## Finding the pressure that gives KIn2AgSe4 (I-4) a chosen density

For KIn2AgSe4 (I-4), we look for the pressure that gives a density of 6.0 g/cm³, to within 0.1 g/cm³. Each run is a SevenNet-l3i5 calculation in SevenNet 0.13.0. Only the settings 0, 2, 4 and 8 GPa are open to calculation, and no values in between can be tried.

We begin at 0 GPa and obtain 4.4 g/cm³. So far the value is too low. Physics gives a clear hint here: pressure raises the density. Following that hint, we move to 2 GPa and obtain 5.1 g/cm³. A linear estimate from the last two runs puts the target near 4.6 GPa. The nearest setting we can use is 4 GPa, and it gives 5.5 g/cm³. The last two points, joined by a straight line, reach the target at about 6.5 GPa. At 8 GPa, the nearest setting, the result is 6.0 g/cm³. The search is finished, since this value is close enough to 6.0 g/cm³. It took four runs.